# Crystals of space group Pm: a search by mean nearest-neighbour distance

We search 14 crystals of space group Pm for one with a mean nearest-neighbour distance of 2.5080 Å, allowing 0.0300 Å either way. Each candidate is calculated on its own, with LDA in CP2K.

Before we start, the table shows the known mean atomic mass of every candidate.

| candidate | mean atomic mass (u) |
|---|---|
| In3CuAg2Sn2 | 107.65 |
| GeSnSb4Te5S3 | 100.90 |
| Al8As5P3 | 42.71 |
| AlGa4In3Sb8 | 101.53 |
| Mo4Se3S5 | 65.08 |
| Al6As4PN | 42.21 |
| BiSb3Te6 | 133.99 |
| MgScGaSnN4 | 39.22 |
| Sb4Te3Se3 | 110.68 |
| CdCoSb2S2 | 79.83 |
| Ga3InN4 | 47.50 |
| YAlGa3In3N8 | 48.85 |
| Co3Ni5Si3Ge | 52.26 |
| Zn2CdHgSeS3 | 77.36 |

Earlier results tell us something useful about crystals of space group Pm: when the mean atomic mass is higher, the mean nearest-neighbour distance is mostly larger as well. This guides which candidate we pick.

We begin with Zn2CdHgSeS3, and the result is 2.3825 Å. That is too low, so next we try a crystal with a higher mean atomic mass: GeSnSb4Te5S3, whose mean atomic mass is 100.90 u. It gives 2.7721 Å. A straight line through the last two results puts the target at a mean atomic mass of about 84.94 u. Of the crystals left, CdCoSb2S2 comes nearest, with 79.83 u, and it gives 2.3957 Å. Here the search comes to an end without a hit. To see why, look at the range: based on what we have computed and the rule behind the search, the mean atomic mass should sit between 79.83 u and 100.90 u. Every candidate still left lies outside it. Of the crystals we did compute, CdCoSb2S2 came closest, with 2.3957 Å.